The aim is to find the strain along [100] under uniaxial stress at which Zr4TaC5 (I4/mmm) has a density of 7.98 g/cm³, within 0.01 g/cm³. The density is calculated with SevenNet-0 in SevenNet 0.13.0. Only the settings -1.6, -0.8, 0, +0.8 and +1.6 % are accessible to the calculations.

The first run, at 0 %, gives 7.92 g/cm³. With the result too low, the search turns to the side indicated by physics: stretching a crystal usually lowers its density. Accordingly, -1.6 % is run next and returns 7.98 g/cm³. This meets the target of 7.98 g/cm³ within the tolerance, and the search is complete after two runs.